The search concerned 14 crystals that contain lanthanum. A formation energy of -3.176 eV/atom, with a tolerance of 0.100 eV/atom, was to be found, and the candidates were calculated one at a time at the PBEsol level with VASP. For each candidate, the mean nearest-neighbour distance was determined in earlier calculations. These values are listed in the following table.

| candidate | mean nearest-neighbour distance (Å) |
|---|---|
| La3Zn (Cu3Au type) | 3.4293 |
| NaLaSn2O6 (Imm2) | 2.1191 |
| La2NbCoS6 (P4/mmm) | 2.4310 |
| La2MnO4 (I4/mmm) | 2.1313 |
| LaRu4P12 (Im-3) | 2.3467 |
| NaLaTi2O6 (Amm2) | 2.0725 |
| KLaHfSnO6 (P4mm) | 2.1881 |
| LaYSb2Te2 (P4mm) | 3.1268 |
| La2NiSiO6 (P4/mmm) | 1.9690 |
| La2AlAs3 (P-6m2) | 2.9034 |
| LaScAl2N4 (R-3m) | 2.1820 |
| LiLaTi2O6 (Amm2) | 1.9556 |
| La4SeS3 (Pm-3m) | 2.9304 |
| La2YTaO7 (Cmmm) | 2.1416 |

Among crystals that contain lanthanum, a larger mean nearest-neighbour distance has mostly been found together with a higher formation energy in earlier results. The choice of the next candidate is guided by this.

A first calculation for LaRu4P12 gave -0.777 eV/atom.

Since the last result was too high, a candidate with a smaller mean nearest-neighbour distance was taken. For LiLaTi2O6 (1.9556 Å), -3.151 eV/atom was obtained.

This crystal is therefore the one that was sought, and the search is ended.